## Searching crystals of two elements for a target maximum zone-centre phonon frequency without LO shift

Here the aim was a maximum zone-centre phonon frequency without LO shift of 499.4 cm⁻¹, within 10.0 cm⁻¹, among 8 crystals of two elements. Each candidate was calculated in turn at the PBE+U level in VASP 6.6.1. The table below lists the known mean atomic mass of each candidate.

| candidate | mean atomic mass (u) |
|---|---|
| MgF2 (rutile) | 20.77 |
| ZrS (rock salt) | 61.64 |
| GdS (rock salt) | 94.66 |
| CaF2 (rutile) | 26.02 |
| CdF2 (rutile) | 50.14 |
| LaS (rock salt) | 85.48 |
| LuS (rock salt) | 103.52 |
| ZnF2 (rutile) | 34.46 |

Guided by earlier results for crystals of two elements, candidates were chosen on the basis that a higher mean atomic mass mostly goes with a lower maximum zone-centre phonon frequency without LO shift among them.

We began with LaS, whose maximum zone-centre phonon frequency without LO shift comes out as 252.4 cm⁻¹. Being too low, the value calls for a lower mean atomic mass. For MgF2, with 20.77 u, the result is 493.4 cm⁻¹. With this result within the tolerance, the crystal meets the target of 499.4 cm⁻¹, and no further candidates were examined.